Here is how I searched the 10 crystals that contain aluminium for one with a formation energy of -0.3641 eV/atom, to within 0.0300 eV/atom. Each formation energy was calculated separately with PET-OMat-S in UPET 0.3.1.

Earlier calculations give the mean nearest-neighbour distance for every candidate, and I have collected these in the following table.

| candidate | structure | mean nearest-neighbour distance (Å) |
|---|---|---|
| Al4CoPt3 | R3 | 2.507 |
| GaAl3N4 | Pm | 1.908 |
| YAl4N5 | R-3m | 2.102 |
| Al2RhMo | P4/mmm | 2.663 |
| YAlN2 | P-3m1 | 2.243 |
| AlCo2Pt | I4/mmm | 2.584 |
| Al3Ga2InAs6 | P1 | 2.493 |
| YAlN2 | R3m | 2.005 |
| AlGa3In4N8 | P3m1 | 2.032 |
| Y3Al3In2N8 | Pm | 2.025 |

Among crystals that contain aluminium, a larger mean nearest-neighbour distance has mostly gone with a higher formation energy in earlier results, which helped decide which candidate to try.

To begin with I took YAlN2 (R3m), which gave -1.2199 eV/atom. This was too low, which called for a larger mean nearest-neighbour distance. I chose AlCo2Pt at 2.584 Å, and the result was -0.3626 eV/atom. That makes this crystal the one being looked for, and the search stops here.